**A chosen electronic permittivity sought among crystals that contain titanium**

Sought among 11 crystals that contain titanium: an electronic permittivity of 4.90, within 0.09. Candidates are calculated one at a time with r2SCAN in the unnamed plane-wave code. From previous calculations, the candidates have the following minimum direct gaps:

| candidate | structure | minimum direct gap (eV) |
|---|---|---|
| MgTiO3 | R3c | 4.059 |
| ZrTi3O8 | P2/m | 2.400 |
| ZrTi2Pb3O9 | Pmm2 | 2.663 |
| La2MgTiO6 | R-3 | 3.773 |
| ZrTiO4 | I4_1md | 2.913 |
| SrCaTi2O6 | I-42m | 2.602 |
| CaTiF6 | Fm-3m | 5.390 |
| TiSiC2 | R3m | 1.650 |
| TiO2 | Pbcn | 3.082 |
| HfTiO4 | Cm | 3.639 |
| Ba2TiSnO6 | Fm-3m | 3.462 |

Earlier results for crystals that contain titanium show that a larger minimum direct gap mostly goes with a lower electronic permittivity. This guides the choice of candidates. The first candidate, ZrTi2Pb3O9, gives 5.84. Above the target, so a larger minimum direct gap is tried next. TiO2, at 3.082 eV, gives 6.69. The result for TiO2 runs against the rule of thumb, showing that more than minimum direct gap matters. The search continues. Since the value is above the target, a crystal with a larger minimum direct gap comes next. La2MgTiO6, whose minimum direct gap is 3.773 eV, yields 4.85. This crystal is the one looked for, and the search ends here.